### Biaxial strain in the (10-10) plane as a control on the mean nearest-neighbour distance of Ga5SbAs2P2 (R3m)

At which biaxial strain in the (10-10) plane does the mean nearest-neighbour distance of Ga5SbAs2P2 (R3m) reach 2.4136 Å, within 0.0020 Å? I answer this question with calculations using PBE in VASP 6.6.1. Calculations are available only at the following settings: -2.4, -1.6, -0.8 and 0 %.

The run at 0 %, with which I began, gives 2.4480 Å.

The search has so far produced a value that is too high. As stretching a crystal usually moves its atoms apart, the setting to try next is -0.8 %. Its result is 2.4361 Å.

The straight line through the previous two results meets the target near -2.31 %. I chose -2.4 % as the closest setting and obtained 2.4132 Å.

With this result inside the tolerance, no further runs are needed. The search took three runs.

Every run mentioned above is listed in the next table, in the sequence in which I carried them out.

```
strain (%),mean nearest-neighbour distance (Å)
0,2.4480
-0.8,2.4361
-2.4,2.4132
```